# Which biaxial strain in the (001) plane gives V2Te2O9 (Fdd2) the volume per atom we want

At what biaxial strain in the (001) plane does the volume per atom of V2Te2O9 (Fdd2) come to 14.541 Å³ (within 0.030 Å³)? To find out, we ran PBE calculations in VASP 6.6.1. Only a fixed set of settings is available for runs, namely -1, 0, +1 and +2 %.

Our first run is at 0 %, with a result of 14.077 Å³. We know that stretching a crystal usually gives it more volume. With the current value too low, that points toward +1 %, which comes out at 14.307 Å³. From a straight line through the last two points, the target should be at roughly +2.0 %. At +2 %, the nearest setting, we get 14.546 Å³. With that, the result is inside the tolerance and no further runs are needed.